At which share of Zn replaced by Cd does the Poisson's ratio of ZnO (wurtzite) reach 0.3867, within 0.0007? This question is answered by calculations with CHGNet 0.3.0 in the chgnet package. The setup permits calculations at 0, 33.3, 50, 83.3 and 100 %, and no other values can be chosen.

The first run, at 0 %, gives 0.3779. An extreme setting was tried first. Its result falls short of the target, which leaves settings on one side only. Next: 50 %, with 0.3882. As the target lies between the values found at 0 % and 50 %, the next calculation uses 33.3 %. It gives 0.3865. This agrees with the target of 0.3867 within the tolerance, which concludes the search after three runs. An interpolation between the runs places the exact value of 0.3867 at about 35.3 %.

All of the runs discussed so far are collected in the following table, in the order of execution.

| share replaced (%) | Poisson's ratio |
|---|---|
| 0 | 0.3779 |
| 50 | 0.3882 |
| 33.3 | 0.3865 |